Screening crystals of three elements for a specified effective electron mass

Candidates: 10 crystals of three elements. Target: an effective electron mass of 0.477 mₑ, within 0.020 mₑ. Method GLLB-SC, code GPAW, one candidate per run. The crystal structures had been relaxed beforehand with LDA.

The table lists the minimum direct gap of every candidate, taken from earlier calculations.

| candidate | minimum direct gap (eV) |
|---|---|
| Tl2TeCl6 (Fm-3m) | 3.7 |
| TiPbO4 (Cmmm) | 2.6 |
| Zn6TeSe5 (R3) | 2.3 |
| KMgSb (P4/nmm) | 2.8 |
| Zn4SeS3 (P3m1) | 3.1 |
| Zn5CdTe6 (C222) | 1.0 |
| GaPO4 (P3_121) | 8.3 |
| ZrSi5N8 (I-4) | 5.8 |
| HfSi7C8 (P3m1) | 2.4 |
| HfSi5N8 (I-4) | 5.9 |

Earlier results for crystals of three elements show that those with a larger minimum direct gap mostly have a larger effective electron mass. This guides the choice. First calculated: GaPO4, at 0.537 mₑ. The result exceeds the target. Next is a crystal with a smaller minimum direct gap, HfSi5N8 (5.9 eV), which gives 0.482 mₑ. It matches the target of 0.477 mₑ. Search complete after two runs.